# A wanted ionisation energy among films that contain oxygen

Target: an ionisation energy of 4.0 eV, within 0.1 eV. Candidates: 16 films that contain oxygen. I calculate them one by one with PBEsol, in VASP.

I start from the mean nearest-neighbour distances calculated earlier for each candidate.

```
candidate       crystal structure                     film  mean nearest-neighbour distance (Å)
BiPO4(001)                   Cmcm                    7.2 Å                                 1.67
Cd2SnO4(010)                    –  10 Å, Cd at the surface                                 2.10
La2SO2(11-20)               P-3m1                    6.0 Å                                 2.42
SrZrO3(001)                  Pnma                    5.8 Å                                 2.08
BeO(10-10)               wurtzite                    7.0 Å                                 1.57
MgSnO3(001)                  C2/m                   18.1 Å                                 1.97
SiO2(100)                  Pna2_1                    5.1 Å                                 1.62
Si2CSO(010)                    Cc                    6.2 Å                                 1.78
Mg4ZnO5(110)                 I4/m                    9.4 Å                                 2.02
ZrO2(100)                       –   9 Å, Zr at the surface                                 2.06
SiGeO4(100)               P-42_1m                    8.6 Å                                 1.77
YAsO4(001)                 I4_1/a                    5.6 Å                                 1.81
HfTiO4(100)                  Pmma                    3.9 Å                                 1.90
Mg2SiGeO6(100)                  –  10 Å, Ge at the surface                                 1.81
Ge2N2O(010)                    Cc                    8.1 Å                                 1.80
Mg3ZnO4(110)               P4/mmm                    4.2 Å                                 2.10
```

For films that contain oxygen, I know from earlier results that the ionisation energy is mostly lower when the mean nearest-neighbour distance is larger. I pick candidates accordingly.

HfTiO4(100) comes first. It gives 7.1 eV.

That is above the target. Next is La2SO2(11-20), with a larger mean nearest-neighbour distance of 2.42 Å. Result: 4.0 eV.

This is the crystal I was looking for.